# Screening crystals of space group P4/mmm for a wanted elastic constant C33

Here the search is over 14 crystals of space group P4/mmm for an elastic constant C33 of 310.6 GPa, allowing 10.0 GPa. The calculations are done one at a time with PET-OMAD-S in UPET. The table below lists the mean nearest-neighbour distance of each candidate, as known from earlier calculations.

| candidate | mean nearest-neighbour distance (Å) |
|---|---|
| Mg2CdPI2Cl | 2.8078 |
| TiTaVAl5 | 2.7142 |
| ReWO6 | 1.8754 |
| Ge2SeS | 2.7268 |
| Cs2CuSbBr6 | 2.8643 |
| Ba2VInO6 | 2.1242 |
| ZrAlC2 | 2.2223 |
| TiAl2Ru3 | 2.5907 |
| TiTa2Ru3 | 2.6793 |
| NbAlRh2 | 2.6132 |
| AlRh2Mo | 2.5985 |
| TaNbRu6 | 2.7210 |
| CsSn2PCl6 | 2.8770 |
| Mg2GePBr3 | 2.7000 |

To choose the next candidate, it helps that for crystals of space group P4/mmm a larger mean nearest-neighbour distance has mostly gone with a lower elastic constant C33 in earlier results.

Starting with Ge2SeS, the calculated elastic constant C33 is 169.9 GPa. That is too low, so the next candidate should have a smaller mean nearest-neighbour distance: TiAl2Ru3, with 2.5907 Å. It gives 335.6 GPa. Fitting a straight line to the last two results suggests a mean nearest-neighbour distance of about 2.6112 Å. Among the remaining candidates, NbAlRh2 (2.6132 Å) is nearest, and it gives 304.2 GPa. With this result the crystal counts as a match for 310.6 GPa, and no further candidates need to be checked.